Wanted is the biaxial strain in the (0001) plane at which the band gap of Si (P6_3/mmc) comes to 0.178 eV, give or take 0.006 eV. The answer comes from calculations with PBEsol in FLEUR. Results can be obtained at 0, +1.5, +3 and +4.5 % only.

The first run is at 0 % and gives 0.297 eV.

The first run used a setting at one end of the range. Its value was too high. Only settings on one side remain. The next run uses +3 %. It gives 0.262 eV.

The value moved the right way but is still short of the target. Going on to +4.5 % gives 0.176 eV.

With 0.176 eV at +4.5 %, the target of 0.178 eV is met.

Interpolated between the runs, the setting for exactly 0.178 eV is about +4.47 %.